## Mean nearest-neighbour distance of Al3In2CuO8 (Cm) as a function of biaxial strain in the (001) plane

Using PBE in VASP 6.6.1, runs at several settings of the biaxial strain in the (001) plane are made until the mean nearest-neighbour distance of Al3In2CuO8 (Cm) lies within 0.0010 Å of 1.9064 Å. The available settings are limited to -0.8, 0, +0.8 and +1.6 %.

A first calculation at +0.8 % gives 1.9082 Å. Given that stretching a crystal usually moves its atoms apart and that the present value is too high, the next run uses -0.8 %. Its result is 1.8978 Å.

The target lies between the results at -0.8 % and +0.8 %, so the next run is at 0 %, between the two. It gives 1.9032 Å. Since 1.9064 Å falls between the results for the neighbouring settings 0 % and +0.8 %, and neither result is within the tolerance, no setting is accepted. The closest is +0.8 %, with 1.9082 Å. A straight line through both results meets the target at about +0.51 %.

Below, the runs described in this section are listed in the order of execution.

| strain (%) | mean nearest-neighbour distance (Å) |
|---|---|
| 0.8 | 1.9082 |
| -0.8 | 1.8978 |
| 0 | 1.9032 |